For SrHfSb2Te2 (P4mm), we seek the biaxial strain in the (100) plane that yields a density of 7.83 g/cm³ to within 0.01 g/cm³, by means of PBEsol calculations in VASP. The settings considered here are limited to -2.25, -1.5, -0.75 and 0 %.

A first run is performed at -0.75 % and gives 7.72 g/cm³. The present value is too low. Because stretching a crystal usually lowers its density, the appropriate next setting is -2.25 %, and this yields 7.84 g/cm³. The target is reproduced within the tolerance, and the search terminates at this point. Interpolation indicates that exactly 7.83 g/cm³ corresponds to roughly -2.125 %.